The task is to find the biaxial strain in the (0001) plane that puts the density of MgZnSe2 (R-3m) at 5.250 g/cm³, with a tolerance of 0.010 g/cm³. We calculate with PBEsol, using Quantum ESPRESSO. The available settings are -1, 0, +1 and +2 %. There are no runs at any other setting.

At 0 %, the result is 5.326 g/cm³. Current value: too high. The physics says that stretching a crystal usually lowers its density, so the next setting is +2 %, and it yields 5.188 g/cm³. A linear estimate from the last two runs gives about +1.1 %. The closest available setting is +1 %, and it gives 5.256 g/cm³. That meets the target of 5.250 g/cm³ within the tolerance, which ends the search.